For Hf3Se5S (R3), the biaxial strain in the (0001) plane is varied until the in-plane stress reaches -0.812 GPa within 0.200 GPa, with each run calculated by r2SCAN+D3(BJ) in GPAW. At settings other than -1, -0.5, +0.5 and +1 %, no runs could be done.

We start at +0.5 %, which gives 0.754 GPa. Up to this point the value was too high. It is known that more stretching needs more tensile stress, so the search moved to -1 % and obtained -1.587 GPa. The last two runs give a linear estimate of about -0.50 %. The nearest setting to this is -0.5 %, where the result is -0.778 GPa. The result lies close enough to -0.812 GPa to count as a match, and the search stopped here.

The runs described so far are summarised below in the order in which they were made.

```
strain (%),in-plane stress (GPa)
0.5,0.754
-1,-1.587
-0.5,-0.778
```